# Searching crystals that contain tellurium for a target minimum direct gap

The candidates are 11 crystals that contain tellurium, and the target is a minimum direct gap of 1.056 eV, within 0.090 eV. Calculations with LDA in GPAW treat them one at a time.

For all candidates, the mean atomic mass is available beforehand:

| candidate | structure | mean atomic mass (u) |
|---|---|---|
| Al4Te2SeS | P3m1 | 59 |
| Na2Li2TeSe | P4mm | 44 |
| Ba2YGaTe5 | Cmc2_1 | 119 |
| LiAlTe2 | I-42d | 72 |
| LiAgTe | half-Heusler | 81 |
| MgCd2Te2S | I-4m2 | 89 |
| Zn3TeS2 | P3m1 | 65 |
| K2TeCl6 | Fm-3m | 46 |
| Ga2Te3 | Cc | 104 |
| Na2Cd3Te4 | P-43m | 99 |
| Cs2TeCl6 | Fm-3m | 67 |

For crystals that contain tellurium, earlier results link a higher mean atomic mass with a smaller minimum direct gap in most cases, which indicates where to look next.

Zn3TeS2 comes first and gives 0.278 eV. The value is too low, which points to a lower mean atomic mass. The next candidate, Na2Li2TeSe at 44 u, gives 2.013 eV. From a linear estimate, the target should correspond to a mean atomic mass of about 56 u. Next is Al4Te2SeS, whose mean atomic mass of 59 u is nearest to that, giving 1.087 eV. This crystal meets the target of 1.056 eV, so the search ends after three runs.